## Finding the pressure that gives MgSnO2 (P4mm) a chosen minimum direct gap

In this search, the setting that changes is the pressure, and the goal is a minimum direct gap of 1.490 eV for MgSnO2 (P4mm), within 0.020 eV. All runs use PBEsol+D3 in SIESTA. It helps to keep in mind that the calculations cover just 0, 2, 4 and 6 GPa, and nothing beyond these settings.

Starting at 6 GPa, the calculation returns 1.224 eV.

The first run already used a setting at one end of the available range, and its result came out too low. That leaves only settings on one side to try, so the next run uses 2 GPa. It gives 1.488 eV. With this, the target of 1.490 eV is met within the tolerance, and no further runs are needed.